The question is which of 13 crystals with the rock-salt structure that contain tellurium has an elastic constant C44 of 21 GPa, within 1 GPa. The elastic constant C44 is calculated with MACE-MPA-0 in MACE, one candidate at a time. Earlier calculations give the following mean nearest-neighbour distances for the candidates:

```
candidate  mean nearest-neighbour distance (Å)
LaTe                                    3.2426
EuTe                                    3.2630
AsTe                                    2.9570
NdTe                                    3.1788
AlTe                                    2.9389
BaTe                                    3.5413
SnTe                                    3.1985
CdTe                                    3.0721
PbTe                                    3.2826
GeTe                                    3.0044
ZnTe                                    2.8803
GaTe                                    2.9606
InTe                                    3.1480
```

Looking at earlier results for crystals with the rock-salt structure that contain tellurium, the ones with a larger mean nearest-neighbour distance mostly show a lower elastic constant C44, so the mean nearest-neighbour distance serves as a guide in the choice.

The first candidate is CdTe, and its elastic constant C44 comes out at 17 GPa. Too low. A smaller mean nearest-neighbour distance should help, so ZnTe is next, with a mean nearest-neighbour distance of 2.8803 Å, and it gives 21 GPa. So this crystal is the one, found after two runs.